# Matching a wanted formation energy among crystals that contain cobalt

The task: find among 10 crystals that contain cobalt one whose formation energy is -0.493 eV/atom, within 0.070 eV/atom. I worked through the candidates one at a time with PBEsol in the unnamed plane-wave code.

Earlier calculations already give the mean nearest-neighbour distance of each candidate, and I have collected them in the table below.

```
candidate            mean nearest-neighbour distance (Å)
Fe3Co3Ni2Pd (P31m)                                  2.48
SrCo2O3 (Cmmm)                                      1.96
MgCoO2 (Pmn2_1)                                     1.93
CoCuRhMo (I-4m2)                                    2.57
Al4Co2RhRu (I4/mmm)                                 2.50
Co3PtSi4 (Amm2)                                     2.33
Al5Co (P2/m)                                        2.59
MnCo2 (cubic Laves)                                 2.44
CoIrMo (Imma)                                       2.51
Na2GaCoO4 (C2/m)                                    2.04
```

Among crystals that contain cobalt, earlier results suggest that a larger mean nearest-neighbour distance mostly goes with a higher formation energy. That gave me a way to choose. The search opens with MgCoO2, whose formation energy turns out to be -1.565 eV/atom. The result is below the target, so I picked Co3PtSi4, whose mean nearest-neighbour distance is larger at 2.33 Å. It gives -0.539 eV/atom. So this is the crystal the search was meant to find.